This page records a search among 11 crystals that contain gallium for an elastic constant C13 of 36 GPa (tolerance 3 GPa). Each candidate was calculated individually with r2SCAN as implemented in VASP 6.6.1.

The formation energy of each candidate is known from earlier calculations and is listed in the table below.

```
candidate   structure  formation energy (eV/atom)
Al3GaAs3P         R3m                       −0.61
Al3GaH12         R-3m                        0.02
Ga2O3            R-3c                       −2.10
Ga3As2N         I-4m2                       −0.26
ScAlGaN3         P3m1                       −1.24
Ga2InSbP2        P3m1                       −0.24
GaInCu2O4       P-3m1                       −1.39
AlGa2P3          P3m1                       −0.60
AlGaIn2Sb4      P-4m2                       −0.23
AlGa2As3        I-4m2                       −0.51
Ga2CdSnAs4      I-42m                       −0.31
```

Earlier results for crystals that contain gallium show that those with a higher formation energy mostly have a lower elastic constant C13. This tendency guides the choice of the next candidate.

The first candidate is Ga2O3, whose elastic constant C13 comes out as 135 GPa. The value lies above the target. AlGa2As3, whose formation energy is higher at −0.51 eV/atom, is therefore calculated next and gives 52 GPa. Linear estimate from the last two points: target at a formation energy of about −0.20 eV/atom. Closest remaining candidate: AlGaIn2Sb4, at −0.23 eV/atom. Result: 36 GPa. The result falls within the tolerance, so this crystal is the one that was looked for, and the search ends after three runs.